Finding the pressure that gives HC5SIO (P2_1/c) the wanted maximum zone-centre phonon frequency without LO shift

Goal: find the pressure that brings the maximum zone-centre phonon frequency without LO shift of HC5SIO (P2_1/c) to 3138.13 cm⁻¹ within 2.00 cm⁻¹, using rVV10 calculations in the unnamed code. Runs are available only at 0, 1.5, 3, 4.5 and 6 GPa.

At 6 GPa the result is 3152.68 cm⁻¹. The first run was at the end of the setting range, and its value was too high. With only one direction left, I moved to 3 GPa, which gave 3136.88 cm⁻¹. This value is acceptable, and I stopped the search.